# Finding the biaxial strain in the (001) plane that gives Cd6SeS5 (Cm) a chosen volume per atom

I tried to determine the biaxial strain in the (001) plane at which Cd6SeS5 (Cm) reaches a volume per atom of 25.62 Å³, allowing a deviation of 0.05 Å³. All runs were done with Stillinger-Weber in LAMMPS. Only 0, +1, +2 and +3 % could be used as settings in my runs.

I started at +3 % and got 26.33 Å³. The value so far was too high. Since stretching a crystal usually gives it more volume, I moved to +2 %, which gave 25.98 Å³. Using the last two runs for a linear estimate, I expected the target at roughly +1.0 %. At +1 %, the closest setting I had, the result was 25.64 Å³. That is close enough to the target of 25.62 Å³, and the search ended after three runs.